## Screening crystals that contain arsenic for a given band gap

Which of 13 crystals that contain arsenic has a band gap of 1.527 eV, within 0.060 eV? We answer this by calculating the band gap of one candidate after another with PBE+D3(BJ) in SIESTA 5.4.2. The geometries entering these calculations had been relaxed with PBE.

The mean atomic mass of each candidate is already known and is listed below.

| candidate | structure | mean atomic mass (u) |
|---|---|---|
| Al3GaAs3P | R3m | 50.80 |
| Al3Ga3AsP5 | P1 | 43.33 |
| Al3Ga3As2N4 | Cm | 41.33 |
| In6AsP5 | R3 | 76.56 |
| AlIn4As3P2 | R3m | 77.30 |
| Al3In3AsP5 | P1 | 54.60 |
| BaCaLuAsO6 | P4_2/mmc | 52.33 |
| Ga2In3As3P2 | R3m | 77.06 |
| AlIn5AsP5 | P1 | 69.24 |
| Al4SbAsP2 | Cm | 45.82 |
| Ga5Sb2As3 | Cm | 81.69 |
| GaIn2As2N | I-4m2 | 77.20 |
| GaIn2Sb2As | Cm | 102.97 |

For crystals that contain arsenic, earlier results indicate that the band gap is mostly smaller where the mean atomic mass is higher. This trend guides the search.

We start with AlIn5AsP5, which gives 0.821 eV. Being below the target, the result calls for a lower mean atomic mass. The next candidate, Al3In3AsP5 at 54.60 u, gives 1.500 eV. The search is thus complete after two runs, with this crystal as the result.